Adjusting the strain along [0001] under uniaxial stress to reach a target volume per atom in AlGaSbAs (R3m)

Here it is shown how the strain along [0001] under uniaxial stress can be found at which the volume per atom of AlGaSbAs (R3m) equals 25.837 Å³ to within 0.010 Å³. Each run is a calculation with PBEsol in GPAW 26.7.0. The choice of settings is limited, since a run can be set up only at 0, +0.5, +1 and +1.5 %.

First, the calculation is run at 0 %, giving 25.760 Å³. So far the result is too low. It is known that stretching a crystal usually gives it more volume. Accordingly, +1 % is tried next, and 25.914 Å³ is obtained. By a linear estimate through the last two points, about +0.50 % would be needed. The run is therefore made at +0.5 %, the nearest available setting, and gives 25.837 Å³. This is within the tolerance, so the search is complete.